Our goal is a volume per atom of 24.8 Å³, within 0.3 Å³, and the candidates are 13 crystals of space group I4/mcm. Each is calculated separately with PBE+U using VASP 6.6.1. Each candidate's mean atomic mass, known beforehand, appears in the table that follows.

| candidate | mean atomic mass (u) |
|---|---|
| Cs4CrCuF8 | 57.1 |
| Ba3CoO4F | 61.5 |
| Sr3CoO4F | 45.0 |
| GdRuSn4 | 122.2 |
| SrLa2CoO5 | 56.0 |
| Ca3CoO4F | 29.1 |
| SrPr2CoO5 | 56.5 |
| LaV2F11 | 32.1 |
| CoPbF4 | 57.0 |
| SrLa2FeO5 | 55.7 |
| BaCo2B2O6 | 33.9 |
| Mg3CrO4F | 23.1 |
| Eu3AlO4F | 62.9 |

Among crystals of space group I4/mcm, a higher mean atomic mass has mostly gone together with a larger volume per atom in earlier results, and the search uses this to decide which candidate to try.

1. We start with Mg3CrO4F, for which the calculation gives 10.5 Å³.
2. The result falls short of the target. We therefore choose GdRuSn4, with its higher mean atomic mass of 122.2 u, and the calculation gives 24.6 Å³.

Because this result meets the target of 24.8 Å³ within the tolerance, this crystal is the one the search was after.